Screening crystals of space group Amm2 by formation energy

We search 13 crystals of space group Amm2 for one with a formation energy of -3.1843 eV/atom, within 0.1000 eV/atom. One candidate at a time is calculated with vdW-DF in SIESTA 5.4.2. The following table shows each candidate with its known mean atomic mass.

```
candidate,mean atomic mass (u)
Na2Au2TeSe,107.7
Hf2SnPbO6,77.9
CaHf2SnO6,61.2
ScTaPb2O6,73.6
Ag2Au2TeSe,136.0
WMoO5,51.4
Zr2HfTiSe8,86.7
RuWO5,52.1
TaWO5,63.5
SrHf2SnO6,65.9
ScNbPb2O6,64.8
IrWO5,65.2
Zr2HfTiO8,44.7
```

Among crystals of space group Amm2, a higher mean atomic mass mostly goes with a higher formation energy, as earlier results show. We use this to choose among the candidates.

The first calculation is for ScTaPb2O6 and gives -2.5729 eV/atom.

The result is above the target. The next choice is a crystal with a lower mean atomic mass: CaHf2SnO6, at 61.2 u. It gives -3.2097 eV/atom.

This crystal meets the target of -3.1843 eV/atom within the tolerance. The search ends here, after two runs.